**Screening crystals with the spinel structure that contain oxygen by band gap**

The task is to find which of 11 crystals with the spinel structure that contain oxygen comes to a band gap of 6.357 eV, allowing 0.200 eV. The candidates are calculated with HSE06@PBE in GPAW, one at a time. Before these calculations, the crystal structures were relaxed with PBEsol, which is another method.

Before the search starts, the mean atomic mass of each candidate is known. The values are given below.

```
candidate  mean atomic mass (u)
Mg2SiO4                   20.10
MgIr2O4                   67.53
Cd2SnO4                   58.22
Zn2SnO4                   44.78
ZnAl2O4                   26.19
MgAl2O4                   20.32
In2CdO4                   58.01
MgGa2O4                   32.54
Mg2SnO4                   33.05
Zn2SiO4                   31.83
Ga2CdO4                   45.12
```

Earlier results for crystals with the spinel structure that contain oxygen show that those with a higher mean atomic mass mostly have a lower value of the band gap. This was used to guide the choice of candidates.

For the first candidate, Cd2SnO4, the calculated band gap is 1.682 eV.

Since the result is below the target, a crystal with a lower mean atomic mass is chosen next. This is MgAl2O4, whose mean atomic mass is 20.32 u, and it gives 7.064 eV.

A linear estimate points to a mean atomic mass of about 25.30 u. Among the remaining crystals, ZnAl2O4 is closest (26.19 u). For it, 5.950 eV is found.

Taking the results so far together with the rule that guided the search, the crystal we were looking for should have a mean atomic mass between 20.32 u and 26.19 u. None of the remaining candidates falls in that range, so the search ends here without a match. The closest result was that of ZnAl2O4, at 5.950 eV.